We seek the pressure at which Sr2MgCu2Bi2O8 (I4/mmm) has a mean nearest-neighbour distance of 2.151 Å, to within 0.001 Å, and determine it with PBE+D3 calculations in CP2K. Calculations are available only at the following settings: 0, 1.5, 3, 4.5 and 6 GPa.

At 0 GPa, the starting point, the result is 2.166 Å. The value so far is too high. Since pressure usually brings the atoms closer together, the next setting lies on the side that corrects this, and it is 1.5 GPa. It gives 2.161 Å. A straight line through the last two points meets the target at about 4.5 GPa. The nearest available setting, 4.5 GPa, yields 2.151 Å. With this result inside the tolerance, the search is complete. It took three runs.